BaCuRuAs2 (I-4m2): mean nearest-neighbour distance against biaxial strain in the (001) plane

Which biaxial strain in the (001) plane gives BaCuRuAs2 (I-4m2) a mean nearest-neighbour distance of 2.638 Å, to within 0.001 Å? Calculations with r2SCAN in VASP 6.6.1 are used to find out. Consider only 0, +0.5, +1 and +1.5 %, since runs at any other setting are not possible here.

Start with 0 %. The result is 2.635 Å. The current result is too low. It is known that stretching a crystal usually moves its atoms apart. The search therefore moves to +0.5 %, which gives 2.638 Å. The tolerance is satisfied, and the search is complete.